We want the pressure at which W2N3 (P6_3/mmc) has a lattice parameter a of 2.860 Å, to within 0.001 Å, and we find it with HSE06+D3(BJ) calculations in the unnamed plane-wave code. The choice is limited to the settings that can actually be calculated, namely 0, 1.5, 3, 4.5 and 6 GPa.

To begin with, a run at 4.5 GPa gives 2.852 Å. With the current value too low, we can use a simple physical fact. Pressure usually shortens the lattice parameters. Following this, the search moves to 3 GPa and obtains 2.856 Å. The linear estimate from the last two runs is about 1.5 GPa. The nearest setting to that is 1.5 GPa, and the run there gives 2.859 Å. With this result inside the tolerance, the search is complete after three runs.